## A worked search: the volume per atom of crystals that contain fluorine

Which of 13 crystals that contain fluorine had a volume per atom of 10.54 Å³, within 0.40 Å³? To find out, we calculated the volume per atom of one candidate at a time, using PBE in VASP.

Before starting, we collected the known mean atomic mass of each candidate in a table.

```
candidate                  mean atomic mass (u)
Cu2AsF (P-4m2)                            55.25
K2CrAgF6 (Fm-3m)                          35.20
Li2ZrF6 (P-31m)                           24.34
BaZnF4 (Cmc2_1)                           46.45
Li3CoF6 (R-3)                             19.37
RbZnF3 (cubic perovskite)                 41.57
CsAgF2 (P4/mmm)                           69.69
AlF3 (Cmcm)                               20.99
Ga4As3F3 (C2)                             56.07
Cu2BrF (Pmmn)                             56.50
Sr2ScS3F (I4mm)                           47.91
ZnCo3F8 (P2/m)                            32.85
KNaCoF4 (I4mm)                            28.14
```

Among crystals that contain fluorine, a higher mean atomic mass had mostly gone together with a larger volume per atom in earlier results. This pattern helped us decide which candidate to try.

We started with AlF3. Its volume per atom was 12.94 Å³. This was too high, so next we chose a crystal with a lower mean atomic mass: Li3CoF6, whose mean atomic mass is 19.37 u. It gave 10.38 Å³. That was close enough, and we had found the crystal we were after.